We searched 13 sulfur-doped crystals for one with a maximum gap near the Fermi level of 2.685 eV (within 0.100 eV). Candidates were calculated one after another with LDA in VASP 6.6.1. The distance to the site's neighbours of each candidate was already known from earlier calculations and is listed below.

| candidate | crystal structure | defect | mean distance to neighbours (Å) |
|---|---|---|---|
| Mg2SiSnN4 | I-4 | S-doped, cell of 32 atoms | 2.181 |
| GaAl3N4 | P3m1 | S-doped, cell of 32 atoms | 2.245 |
| Al3As2P | I-4m2 | S-doped, cell of 30 atoms | 2.428 |
| Ga2AsP | R3m | S-doped, cell of 32 atoms | 2.430 |
| BiSbTeSe2 | – | S-doped, sheet, cell of 20 atoms | 2.690 |
| Mg2SiGeN4 | Pc | S-doped, cell of 32 atoms | 2.335 |
| Si5GeN8 | Pm | S-doped, cell of 42 atoms | 2.110 |
| ZnCdSe2 | P3m1 | S-doped, cell of 36 atoms | 2.402 |
| BN | I-4m2 | S-doped, −2% biaxial strain in the (001) plane, cell of 32 atoms | 1.780 |
| ScAlInN3 | P3m1 | S-doped, cell of 24 atoms | 2.347 |
| Al4AsP3 | Pm | S-doped, cell of 32 atoms | 2.427 |
| Al5AsP4 | R3m | S-doped, cell of 40 atoms | 2.413 |
| AlSb | wurtzite | S-doped, +2.25% biaxial strain in the (0001) plane, cell of 36 atoms | 2.520 |

We used a trend from earlier results for sulfur-doped crystals: those with a larger distance to the site's neighbours mostly have a smaller maximum gap near the Fermi level.

The first candidate was S-doped BiSbTeSe2, and its maximum gap near the Fermi level came out as 0.839 eV.

The value was below the target. We moved to a smaller distance to the site's neighbours and took S-doped Mg2SiGeN4 (2.335 Å), which gave 2.630 eV.

It was within the tolerance, so this crystal was the one sought and the search stopped.